At which biaxial strain in the (001) plane does the strain normal to the plane of Cd4TeSe2S (Pm) reach 1.5 %, within 0.2 %? We answer this with calculations using PBEsol in VASP 6.6.1. Runs are available at -2, -1, +1 and +2 % and at no other settings.

Starting at -2 %, the calculation returns 2.3 %. The result is too high, and a crystal that is stretched in a plane usually gets thinner across it. Following that, we choose -1 % for the next run and obtain 1.1 %. This search does not succeed. The neighbouring settings -2 % and -1 % give results on either side of the target of 1.5 %, but both are outside the tolerance. The closer result belongs to -1 %, at 1.1 %. Joining the two results with a straight line, we would expect the target at about -1.3 %.